**Hf2Ta3C5 (R-3m): setting the volume per atom by pressure**

The question is which pressure brings the volume per atom of Hf2Ta3C5 (R-3m) to 11.54 Å³, within 0.01 Å³. Calculations with PET-MAD-S 1.6 in UPET answer it. The available settings are 0, 1.5, 3 and 4.5 GPa. No others can be run.

First setting: 0 GPa. Result: 11.61 Å³. The value so far is too high. It is known that pressure lowers the volume per atom. This points to 3 GPa. The run there gave 11.48 Å³. A straight line through the last two results points to roughly 1.6 GPa. The next run uses 1.5 GPa, the nearest setting. It yields 11.54 Å³. The value falls inside the tolerance. The search took three runs in all.